Share of Cd replaced by Zn needed for the target lattice parameter a of CdTe (zinc blende)

We look for the share of Cd replaced by Zn at which CdTe (zinc blende) has a lattice parameter a of 6.28 Å, within 0.02 Å. All runs use PBEsol in VASP. At present, runs can be done only at 0, 25, 50, 75 and 100 %.

The first run, at 25 %, gives 6.39 Å. The value is too high, but a single run cannot tell which way to move. At 50 % we get 6.28 Å. The result meets the target of 6.28 Å within tolerance, and the search is complete.